CrN (rock salt): biaxial strain in the (001) plane needed for a given maximum atomic spin moment

Goal: find the biaxial strain in the (001) plane at which the maximum atomic spin moment of CrN (rock salt) reaches 1.393 μB, within 0.010 μB. Calculated with LDA in Quantum ESPRESSO. Settings are limited to -2.4, -1.2, 0, +1.2 and +2.4 %. Other values cannot be run.

Run 1, at 0 %, gives 1.556 μB. Over the target. A second setting is needed, +1.2 %. Result is 1.608 μB. By a straight line through the last two points, the target lies at about -3.8 %. The run at -2.4 %, the closest setting available, gives 1.397 μB. Close enough to 1.393 μB. Search done after three runs.